The aim here is to find the biaxial strain in its plane at which SnSe2 (single layer) has a film height of 3.176 Å, to within 0.005 Å, using PBE in CP2K 2026.2. We can run calculations at -1.5, 0, +1.5 and +3 %, and at no other settings.

We start at 0 %, which gives 3.208 Å. This is too high, and a single run does not show which way to go, so a second run follows at −1.5 %. It gives 3.243 Å. A linear estimate through the two most recent results points to about +1.4 %. At +1.5 %, the nearest setting available, we get 3.173 Å. That meets the target: at +1.5 %, the result is 3.173 Å, after three runs in total.